Which of 13 crystals of space group R3m has a transverse speed of sound of 3.476 km/s, within 0.200 km/s? We calculate the transverse speed of sound with PET-OMat-S in UPET 0.3.1, one candidate at a time. Each candidate's mean nearest-neighbour distance has been calculated before. The values are listed below.

| candidate | mean nearest-neighbour distance (Å) |
|---|---|
| Al4InP4N | 2.2633 |
| Ni3Ag4Rh | 2.6435 |
| AlCoCu2 | 2.5061 |
| AlGaSbAs | 2.5411 |
| TiNi2Cu | 2.5332 |
| Si4GeC5 | 1.9014 |
| ZnCdSe2 | 2.5368 |
| ZnTlAsSe | 2.5570 |
| HfVMoC2 | 2.1332 |
| Al3Ga2As4P | 2.4530 |
| Ga5SbAs3P | 2.4787 |
| Si4SnC5 | 1.9102 |
| CaScTlN2 | 2.2848 |

We use a trend from earlier results. In crystals of space group R3m, the transverse speed of sound is mostly lower when the mean nearest-neighbour distance is larger.

1. We start with ZnTlAsSe. The result is 1.808 km/s.
2. Since the result is too low, we choose a crystal with a smaller mean nearest-neighbour distance. This is CaScTlN2, at 2.2848 Å. Its result is 2.925 km/s.
3. From a straight line through the two most recent points, a mean nearest-neighbour distance of about 2.1505 Å is expected to meet the target. Among those left, HfVMoC2 (2.1332 Å) is nearest, and its result is 3.484 km/s.

So the search ends with this crystal, close enough to 3.476 km/s.